# Tuning the share of Ga replaced by Al to reach a chosen band gap for GaP (zinc blende)

Using revPBE in GPAW, we searched for the share of Ga replaced by Al at which the band gap of GaP (zinc blende) equalled 1.67 eV within 0.01 eV. Only 0, 25, 50, 75 and 100 % were open to calculation, so the answer had to be chosen from among these values.

A first run was made at 100 %. It gave 1.72 eV. With the first run at the end of the available range and its result too high, every remaining candidate lay on one side. We took 75 % next and obtained 1.71 eV. That step moved in the right direction but fell short, so we went on to 50 % and obtained 1.67 eV. The value was within the tolerance of the target, which ended the search.